### Finding the pressure that gives Ni2SiGe (P2_1/m) the wanted change in volume per atom

Using the unnamed code with PBE, I searched for the pressure at which the change in volume per atom of Ni2SiGe (P2_1/m) comes to -3.53 %, within 0.20 %. The runs are limited to the following settings: 2, 4, 6 and 8 GPa.

Run 1 at 4 GPa comes out at -2.52 %.

That's too high, and one run doesn't show which way to go, so the next is at 6 GPa. It gives -3.66 %. This one is inside the tolerance, and the search ends with two runs.